Selection of crystals that contain yttrium by volume per atom

The question was which of 14 crystals that contain yttrium had a volume per atom of 14.48 Å³, within 0.50 Å³. The volume per atom was calculated for one candidate at a time with PET-OMat-S in UPET 0.3.1. Below, the already known mean atomic mass is listed for every candidate.

```json
[
  {"candidate": "SrYCoO4", "structure": "I4mm", "mean atomic mass (u)": 43},
  {"candidate": "YCo2Pb2", "structure": "I4/mmm", "mean atomic mass (u)": 124},
  {"candidate": "LuYMgOs", "structure": "F-43m", "mean atomic mass (u)": 120},
  {"candidate": "Y2Ni2BiSb", "structure": "R3m", "mean atomic mass (u)": 104},
  {"candidate": "YSc6N7", "structure": "R-3m", "mean atomic mass (u)": 33},
  {"candidate": "Y4Ti2MnCuO12", "structure": "P-1", "mean atomic mass (u)": 38},
  {"candidate": "YZnCu", "structure": "Imm2", "mean atomic mass (u)": 73},
  {"candidate": "Y3VO6", "structure": "P-62m", "mean atomic mass (u)": 41},
  {"candidate": "YCo3", "structure": "R-3m", "mean atomic mass (u)": 66},
  {"candidate": "YC2", "structure": "P6/mmm", "mean atomic mass (u)": 38},
  {"candidate": "LuYSi2O7", "structure": "C2", "mean atomic mass (u)": 39},
  {"candidate": "YSc3In3N7", "structure": "I4mm", "mean atomic mass (u)": 48},
  {"candidate": "LaYH6O6", "structure": "P-6", "mean atomic mass (u)": 24},
  {"candidate": "Y2TaNbO8", "structure": "Immm", "mean atomic mass (u)": 48}
]
```

For crystals that contain yttrium, earlier results indicated that the volume per atom was mostly larger where the mean atomic mass was higher. This rule guided the search.

1. LuYMgOs was calculated first. Its volume per atom was 21.50 Å³.
2. The result was too high, so a crystal with a lower mean atomic mass was taken next: YCo3, whose mean atomic mass is 66 u. It gave 14.35 Å³.

This was the crystal sought, and the search ended after two runs.